**Defect formation energy across caesium vacancies and the search for a target value**

Which of these 9 caesium vacancies has a defect formation energy of 4.2 eV, within 0.2 eV? To find out, I calculate the defect formation energy for one candidate at a time with PBE in Quantum ESPRESSO.

Earlier calculations give the maximum shift of a host atom for every candidate, as follows:

| candidate | crystal structure | defect | max. shift of a host atom (Å) |
|---|---|---|---|
| Cs2NbF6 | P-3m1 | Cs vacancy, cell of 26 atoms | 0.291 |
| CsBr | I4/mmm | Cs vacancy, −1.5% biaxial strain in the (001) plane, cell of 31 atoms | 0.190 |
| Cs3Sb2Br9 | P-3m1 | Cs vacancy (site 2 of 2), cell of 27 atoms | 0.173 |
| Cs2LiInBr6 | Fm-3m | Cs vacancy, cell of 29 atoms | 0.231 |
| Cs2AgSbCl6 | Fm-3m | Cs vacancy, cell of 29 atoms | 0.131 |
| CsH | CsCl type | Cs vacancy, cell of 31 atoms | 0.387 |
| Cs2SrV4O12 | P4/mmm | Cs vacancy, cell of 37 atoms | 0.116 |
| CsCdF3 | cubic perovskite | Cs vacancy, cell of 39 atoms | 0.105 |
| CsClO4 | F-43m | Cs vacancy, cell of 23 atoms | 0.010 |

The choice was guided by earlier results for caesium vacancies, where those with a larger maximum shift of a host atom mostly had a lower defect formation energy.

I started with the Cs vacancy in CsH, which gave 1.9 eV.

The result lies below the target. The next candidate was the Cs vacancy in Cs2NbF6, with a smaller maximum shift of a host atom of 0.291 Å, and it gave 1.1 eV.

With the Cs vacancy in Cs2NbF6, the result went the wrong way, which shows that the maximum shift of a host atom doesn't decide everything. I continued the search. Since the result is below the target, I moved to a smaller maximum shift of a host atom and took the Cs vacancy in Cs2SrV4O12 (0.116 Å), which gave 5.0 eV.

Since the result is above the target, I moved to a larger maximum shift of a host atom and took the Cs vacancy in Cs3Sb2Br9 (0.173 Å), which gave 4.1 eV.

Since that is close enough to 4.2 eV, this crystal is the one the search was meant to find, and the search ends after four runs.